Among 14 crystals of four elements, we look for one whose band gap comes to 2.209 eV, allowing 0.200 eV either way. We calculate the band gap with HSE06@PBE in GPAW, one crystal at a time. The crystal structures used here were relaxed beforehand with a different method, LDA.

For each candidate, the mean atomic mass is already available. The table below lists it.

| candidate | structure | mean atomic mass (u) |
|---|---|---|
| MgSn2I3Br3 | P-31m | 98.02 |
| HfSiSnO6 | P2 | 46.81 |
| Al2Ga3As2P3 | Cm | 50.59 |
| KTlTeCl6 | F-43m | 64.86 |
| YZn3As2P | P-6m2 | 66.55 |
| Cs2Nb2I3Br3 | Amm2 | 107.20 |
| Ba4ZrHf3O12 | Im-3m | 68.40 |
| Y4Te4SeS | Imm2 | 97.71 |
| MgSnSeS | R3m | 63.51 |
| Y3Al2In3N8 | Cm | 48.57 |
| AlGa2In3P6 | Cm | 58.06 |
| Ba4Zr3PbO12 | Im-3m | 61.11 |
| Zn3BeCd4Se8 | Pm | 80.41 |
| Hf2AgIrSn2 | R3m | 149.08 |

Among crystals of four elements, a higher mean atomic mass mostly goes together with a smaller band gap, as earlier results show. This gives us a useful hint for choosing the next candidate.

We start with Y3Al2In3N8, whose band gap comes out as 2.654 eV. The result is above the target. Moving to a higher mean atomic mass leads to AlGa2In3P6, whose mean atomic mass is 58.06 u. The calculation gives 1.975 eV. From a straight line through the two most recent results, we aim for a mean atomic mass of about 54.79 u. The nearest candidate left is Al2Ga3As2P3, at 50.59 u, and the calculation gives 2.098 eV. This lies close enough to 2.209 eV, so the search ends with this crystal after three runs.